**TiTaCo6 (P4/mmm): setting the transverse strain through the choice of strain along [100] under uniaxial stress**

The question is at which strain along [100] under uniaxial stress the transverse strain of TiTaCo6 (P4/mmm) reaches 1.134 %, within 0.100 %. I approached it with PBEsol calculations in VASP. Please keep in mind that only -3, -1.5, +1.5 and +3 % can be computed. Intermediate settings are not accessible.

At -1.5 %, the calculation gives 0.548 %. At this point the result is too low. It is known that a crystal that is stretched in one direction usually shrinks across it, so the search moves to -3 %. This gives 1.116 %. This agrees with 1.134 % within the tolerance, so no further runs are needed.